Searching crystals that contain barium for a wanted density of states near the Fermi level

To find a density of states near the Fermi level of 0.740 states/eV per atom within 0.020 states/eV per atom among 11 crystals that contain barium, we calculated the candidates one at a time with r2SCAN in VASP 6.6.1. Before these calculations, all structures had been relaxed with PBE. For each candidate, the mean atomic mass is already available:

```
candidate   structure  mean atomic mass (u)
Ba2NbFeO6      P4/mmm                 51.94
BaSbBr           Fmmm                113.00
BaRu2PbO6       I-42m                 64.27
Ba3Ca2Bi3       P-4m2                139.89
BaZrAu2Se4       Imm2                117.30
Ba2TaSbO6      P4/mmm                 67.34
Ba3CaP2O       P4/mmm                 75.72
Ba2TiNbO6       Fm-3m                 51.14
BaMnIrAs2       I-4m2                106.87
BaRuSO2        P4/mmm                 60.49
BaReBi2         I-4m2                185.38
```

Since earlier results for crystals that contain barium show a higher mean atomic mass mostly going with a higher density of states near the Fermi level, the search follows that pattern when choosing candidates. Starting with BaMnIrAs2, we get 0.584 states/eV per atom. That is too low, so next comes a crystal with a higher mean atomic mass: Ba3Ca2Bi3, at 139.89 u. It gives 0.588 states/eV per atom. The result is below the target, so the next candidate should have a higher mean atomic mass. BaReBi2, with 185.38 u, comes out at 0.741 states/eV per atom. This crystal is the one we were after, and the search ends.